### Search over pressure for the target lattice parameter b of BaSrZrHfO6 (P2/m)

At what pressure does the lattice parameter b of BaSrZrHfO6 (P2/m) reach 4.122 Å, within 0.002 Å? Calculations with r2SCAN in VASP were used to find out. Bear in mind that we can only look at 0, 2, 4, 6 and 8 GPa, since those are the settings for which runs can be done here.

The first run, at 0 GPa, gives 4.169 Å. The value so far is too high. Since pressure usually shortens the lattice parameters, the next setting to try is 4 GPa, which gives 4.145 Å. A straight line through the last two runs reaches the target at about 7.8 GPa. The nearest available setting is 8 GPa, which gives 4.123 Å. That is close enough to the target of 4.122 Å, and the search ends.